**Share of Si replaced by Ta as a handle on the lattice parameter b of Si3Ge2PbC2 (Cmm2)**

At which share of Si replaced by Ta does the lattice parameter b of Si3Ge2PbC2 (Cmm2) reach 8.47 Å, to within 0.04 Å? We answer this with PBE calculations in CP2K 2026.2. Runs are possible only at the following settings: 0, 33.3, 66.7 and 100 %.

Our first run is at 33.3 %. It yields 8.37 Å.
Too low so far, and with one point the direction is unknown. The run at 100 % gives 8.79 Å.
Since the target falls between the runs at 33.3 % and 100 %, the next run is at 66.7 %, in between. The result is 8.48 Å.
This result is close enough to 8.47 Å, so we stop here.
By interpolation, the setting for exactly 8.47 Å is about 63.7 %.